# Identification of a crystal with the required band gap among crystals that contain zirconium

The search covers 10 crystals that contain zirconium, with a target band gap of 2.17 eV and a tolerance of 0.10 eV. Calculations are made with PW91 in SIESTA 5.4.2, one candidate at a time. Structures relaxed beforehand with PBE were used. For each candidate, the known mean atomic mass is given in the following table.

```
candidate   structure  mean atomic mass (u)
Sr2ZrSnO6      P4/mmm                 48.12
CaZr2PbO6      P4/mmm                 52.57
Y2ZrHfO7         Imma                 50.87
Zr4CoAu          I422                103.47
Ba2ZrTiSe6       Pmm2                 88.76
Ba2ZrMnO6      P4/mmm                 51.68
Zr2CN            R-3m                 52.12
ZrTiPb2O6        I4mm                 64.95
CaZrAg2Pb2      P-62m                126.91
Y2Zr2O7         Fd-3m                 42.93
```

For crystals that contain zirconium, earlier calculations indicate that the band gap is mostly smaller where the mean atomic mass is higher. Candidates are selected with this in mind.

1. The search starts with Zr2CN, for which 0.00 eV is obtained.
2. Since the value is too low, Y2Zr2O7 is calculated next for its lower mean atomic mass of 42.93 u. The result is 2.85 eV.
3. A linear estimate from the last two results places the target near a mean atomic mass of 45.12 u. The closest remaining candidate, Sr2ZrSnO6 at 48.12 u, yields 2.14 eV.

The crystal sought is thus identified after three runs.